For Mo (bcc), the Drude plasma energy should reach 8.58 eV, give or take 0.01 eV. The setting varied is the pressure, and each run uses PBE in ABINIT 10.8.3. Runs are available only at the following settings: 0, 1.5, 3 and 6 GPa.

At 0 GPa, the starting point, the result is 8.52 eV. A first run at the edge of the range gave too low a value. There is nothing further out to try, so the search moves inward to 3 GPa, which yields 8.65 eV. From a straight line through the two latest results, the target should be reached at roughly 1.4 GPa. At 1.5 GPa, the nearest setting available, the result is 8.59 eV. That is within the tolerance, so the search ends here.